Which of 15 crystals of space group P-3m1 that contain palladium has a mean nearest-neighbour distance of 2.45 Å, within 0.02 Å? The mean nearest-neighbour distance is calculated with PBE in VASP 6.6.1 for one candidate at a time. For every candidate the mean atomic mass is already known, as listed below.

```
candidate    mean atomic mass (u)
HgPd2Se3                    108.4
In3Pd2                      111.5
PdPtTe2                     139.2
PdPt                        150.8
CuPd                         85.0
Ni2Pd                        74.6
Rb2PdC2                      60.3
Fe3Co2Pd                     65.3
Cs4PdPtC4                    88.1
CuAu2Pd3Sn6                 124.1
Mn2Pd                        72.1
NiPd                         82.6
Cs2PdC2                      79.3
PdRu4                       102.1
K2PdC2                       41.7
```

For crystals of space group P-3m1 that contain palladium, earlier results indicate that the mean nearest-neighbour distance is mostly larger where the mean atomic mass is higher. The search uses this as a guide.

Calculated first, Ni2Pd gives 2.51 Å. That is too high, so a crystal with a lower mean atomic mass comes next: Fe3Co2Pd, whose mean atomic mass is 65.3 u. It gives 2.46 Å. The crystal thus meets the target within the tolerance, and the search ended.